For GeSnSe4 (single layer), we vary the biaxial strain in its plane until the minimum direct gap matches 0.520 eV within 0.009 eV. All runs use PBE in VASP. The available settings are limited to -1.2, 0, +1.2 and +2.4 %.

At 0 %, the first calculation yields 0.416 eV. The result lies below the target, so we probe +1.2 % to see which way the value moves. This run gives 0.472 eV. A straight line through the last two runs reaches the target at about +2.2 %. The nearest available setting is +2.4 %, which gives 0.525 eV. The search therefore ends after three runs, since the result falls within the tolerance.